### Electron affinity across films that contain oxygen: looking for a match to the target

Among 11 films that contain oxygen, the task is to find one with an electron affinity of 0.845 eV, within 0.100 eV. Candidates were run with r2SCAN in GPAW, one by one. The crystal structures were relaxed beforehand with PBE, a different method from the one used for the values here. Previous calculations already provide the band gap for all candidates. They are collected in the table.

```
candidate         crystal structure                    film  band gap (eV)
HfSnO4(010)                  P2_1/m                   7.0 Å            3.4
Tl6TeO6(0001)                   R-3                   3.7 Å            3.8
Ga2O3(0001)                    R-3c                   9.1 Å            3.3
HfO2(100)                  P4_2/nmc                   9.0 Å            3.6
Al2GaBiO6(0001)                   –  9 Å, Bi at the surface            4.1
Mg3Si3Se2O7(001)                  –  7 Å, Se at the surface            1.5
Y2O3(0001)                    P-3m1                   5.9 Å            4.5
SiO2(001)                    rutile                   8.1 Å            3.3
ScPO4(110)                 I4_1/amd                   4.7 Å            4.5
Li2ZrO3(010)                   C2/c                  13.6 Å            3.4
BeO(100)                   P4_2/mnm                   7.0 Å            6.5
```

Among films that contain oxygen, a larger band gap has mostly gone with a smaller electron affinity in earlier results, and the search uses this.

The search begins with Y2O3(0001), which gives 2.200 eV. That is too high, so a crystal with a larger band gap comes next: BeO(100), with a band gap of 6.5 eV. It gives 0.786 eV. This crystal is the one we were looking for, so the search stops here.